# Matching the shortest interatomic distance of SbP (rock salt) to a goal through the pressure

We want to find the pressure at which SbP (rock salt) has a shortest interatomic distance of 2.812 Å, give or take 0.002 Å. To find it, we run PBE calculations in the unnamed code. The available settings are limited to -2, -1, 0, 0.3, 0.7, 1.5, 3, 5, 7.5 and 10 GPa.

The first calculation is done at 0 GPa. It comes out at 2.817 Å. Our current value is too high, and pressure usually brings the atoms closer together. The search therefore moves to 1.5 GPa, which gives 2.799 Å. A straight line through the last two runs reaches the target at about 0.42 GPa. The nearest setting available is 0.3 GPa, which gives 2.813 Å. The result falls within the tolerance, so the search is finished after three runs.